This section asks which of 10 indium-doped crystals reaches a maximum gap near the Fermi level of 1.65 eV, to within 0.10 eV. Candidates are calculated one by one with PBEsol in the unnamed plane-wave code. Earlier calculations provide the change in volume per atom of the candidates. The following table summarises them.

| candidate | crystal structure | defect | change in volume (%) |
|---|---|---|---|
| Cd2HgS3 | Imm2 | In-doped, −0.75% biaxial strain in the (001) plane, cell of 30 atoms | 0.92 |
| Zn4SiSnO8 | I-4 | In-doped, cell of 28 atoms | 1.60 |
| Si3CO8 | C2 | In-doped, cell of 48 atoms | 3.74 |
| Al2Ga5Sb7 | Imm2 | In-doped, cell of 28 atoms | 1.37 |
| SnSeO4 | Pnma | In-doped, cell of 24 atoms | -1.34 |
| ZnHgS2 | P6_3mc | In-doped, cell of 32 atoms | 0.99 |
| Mg2ZnO3 | P-3m1 | In-doped, cell of 48 atoms | 2.83 |
| SiGe5N8 | Pm | In-doped, cell of 28 atoms | 3.48 |
| ZrO2 | Pca2_1 | In-doped, cell of 24 atoms | 1.22 |
| CaHgSO | P6_3mc | In-doped, +1.6% biaxial strain in the (0001) plane, cell of 32 atoms | 0.14 |

Among indium-doped crystals, a larger change in volume per atom mostly goes with a larger maximum gap near the Fermi level, as earlier results show. The search uses this to choose the next candidate.

In-doped ZnHgS2 is calculated first. The result is 0.22 eV. A result that is too low calls for a larger change in volume per atom. The candidate In-doped Zn4SiSnO8 has 1.60 %. It yields 1.33 eV. Since the result is too low, In-doped Mg2ZnO3 is chosen next for its larger change in volume per atom of 2.83 %. It yields 2.28 eV. The search closes here without a result. The rule that guided it, applied to the values obtained, calls for a change in volume per atom from 1.60 % to 2.83 %. No untried candidate lies in that range. Of the crystals computed, In-doped Zn4SiSnO8 came closest, with 1.33 eV.